## Adjustment of biaxial strain in the (10-10) plane to meet a volume per atom specification for ZnGeO3 (R3c)

Target: a volume per atom of 9.82 Å³ for ZnGeO3 (R3c), within 0.03 Å³. The setting varied is biaxial strain in the (10-10) plane, and the volume per atom is calculated with PBE using VASP. Only the following settings can be checked: -2, -1, 0, +1 and +2 %.

Run 1 was made at +2 % and gave 10.23 Å³. At this stage the value is too high. Given that stretching a crystal usually gives it more volume, +1 % is the setting to try. It returns 10.09 Å³. A straight line through the last two runs reaches the target at about -0.9 %. The nearest available setting is -1 %, which gives 9.83 Å³. Since this is within tolerance, the search ends after three runs.